At which share of Na replaced by Ag the mean nearest-neighbour distance of NaLiSe (half-Heusler) comes to 2.7164 Å, within 0.0020 Å, is settled here by calculations with PET-OMat-S in UPET 0.3.1. Only the settings 0, 25, 50, 75 and 100 % were available for the runs.

With 0 % as the first setting, the result is 2.8102 Å. A value that is too high at an end of the range leaves just one direction to go. So the search moves to 50 %. This run gives 2.7500 Å. The last two runs, joined by a straight line, place the target at about 78 %. At 75 %, the nearest setting to that, the result is 2.7205 Å. The last step went the right way but not far enough, so the next run is at 100 %, further on. It gives 2.7158 Å. Here the tolerance is met, and the search stops after four runs in total. By interpolation between the runs, the exact value of 2.7164 Å corresponds to about 96.8 %.